### Finding a target band gap among crystals that contain gallium

PBEsol calculations in CP2K 2026.2 are used to find, among 11 crystals that contain gallium, one with a band gap of 0.60 eV. A result within 0.07 eV counts as a match. Candidates are calculated one by one.

The table lists the mean nearest-neighbour distance of each candidate, taken from earlier calculations.

\begin{tabular}{lrr}
\hline
candidate & structure & mean nearest-neighbour distance (Å) \\
\hline
Al5GaP6 & P3m1 & 2.378 \\
Ga3SbP2 & I-4m2 & 2.435 \\
HfGa2MoO8 & Cm & 1.879 \\
GaIn6As6P & R3m & 2.600 \\
ScAl2GaSe6 & R3 & 2.559 \\
NbGaSn2O6 & P4/mmm & 2.117 \\
GaIn3Bi4 & P-43m & 2.846 \\
Y3Sc2GaN6 & Cm & 2.232 \\
Sr3GaO & Pm-3m & 2.769 \\
AlGa2As3 & I-4m2 & 2.475 \\
Ca2TaGaO6 & I4/m & 2.058 \\
\hline
\end{tabular}

The choice is guided by earlier results for crystals that contain gallium. In these, a larger mean nearest-neighbour distance mostly comes with a smaller band gap. GaIn6As6P is calculated first. It gives 0.00 eV. Too low. Ga3SbP2 is chosen next for its smaller mean nearest-neighbour distance of 2.435 Å. The result is 0.31 eV. The last two points, joined by a straight line, reach the target near a mean nearest-neighbour distance of 2.281 Å. Y3Sc2GaN6 is the nearest candidate left (2.232 Å). It gives 0.28 eV. The run for Y3Sc2GaN6 went the wrong way. The mean nearest-neighbour distance evidently does not settle the outcome by itself. Since the result is too low, the next candidate should have a smaller mean nearest-neighbour distance. We choose NbGaSn2O6, with 2.117 Å, and obtain 0.66 eV. The crystal meets the target. No further candidates are needed.